For GeSn (R-3m), I searched for the biaxial strain in the (0001) plane that gives a mean nearest-neighbour distance of 2.59 Å within 0.01 Å, using PBEsol in VASP 6.6.1. Only -1.5, 0, +1.5 and +3 % can be run, and nothing in between.

First run, at -1.5 %: 2.54 Å. Current result: too low. Stretching a crystal usually moves its atoms apart, so the correction points one way, and 0 % is the next run. It gives 2.55 Å. Right direction, too short. Going further, to +3 %, gives 2.59 Å. That is within the tolerance of the target, so the search stops here after three runs.